At what biaxial strain in the (0001) plane does the density of states near the Fermi level of FeCl2 (P-3m1) come to 0.79 states/eV per atom within 0.01 states/eV per atom? I determined this with LDA calculations in FLEUR. The geometries come from an earlier relaxation with rev-vdW-DF2. The available runs cover -3, -2, -1 and 0 % and nothing in between.

My first calculation is at 0 %. It gives 0.84 states/eV per atom. My first run used a setting at one end of the available range, and the value came out too high. That left only the settings on one side. I ran -2 % next, and it gave 0.75 states/eV per atom. By a linear estimate from the last two runs, the target lies near -1.1 %. I run the closest available setting, -1 %, and get 0.79 states/eV per atom. That is within the tolerance, so I ended the search here after three runs.